Identification of a crystal with a specified density of states near the Fermi level among films that contain tungsten

The aim is to identify which of 15 films that contain tungsten has a density of states near the Fermi level of 0.496 states/eV per atom within 0.020 states/eV per atom. Candidates are calculated one after another with PBEsol in VASP.

Values of mean nearest-neighbour distance from earlier calculations are given for each candidate in the following table.

| candidate | crystal structure | film | mean nearest-neighbour distance (Å) |
|---|---|---|---|
| VWSi4(010) | Cmmm | 15.6 Å | 2.528 |
| WMo2(110) | – | 9 Å, Mo at the surface | 2.649 |
| W5Mo(010) | Cmmm | 4.5 Å | 2.592 |
| NbW(010) | Cmme | 9.1 Å | 2.720 |
| HfCo2Ni2W(100) | – | 8 Å, Co at the surface | 2.487 |
| Co3W2Si10(110) | – | 10 Å, W at the surface | 2.304 |
| TiWSi2Ge2(100) | C2 | 4.2 Å | 2.569 |
| WO2(100) | rutile | 5.0 Å | 1.941 |
| TaWN2(11-20) | P3m1 | 9.1 Å | 2.000 |
| Ta2WMo2(100) | C2/m | 13.0 Å | 2.643 |
| VWC2(001) | – | 8 Å, W at the surface | 2.023 |
| WMoO4(010) | Cmmm | 3.5 Å | 1.954 |
| Cu5W(10-10) | P6_322 | 11.6 Å | 2.494 |
| TaWC(11-20) | P3m1 | 7.7 Å | 2.091 |
| IrWO4(001) | P2_1/c | 7.8 Å | 1.895 |

Candidates are selected using a trend found in earlier results for films that contain tungsten: those with a larger mean nearest-neighbour distance mostly have a higher density of states near the Fermi level.

For Ta2WMo2(100), the first candidate, the calculated density of states near the Fermi level is 0.701 states/eV per atom. The last result exceeds the target. A candidate with a smaller mean nearest-neighbour distance is therefore calculated: Co3W2Si10(110) (2.304 Å), which yields 0.495 states/eV per atom. The search ends here, since this crystal reaches the target of 0.496 states/eV per atom within the tolerance after two runs.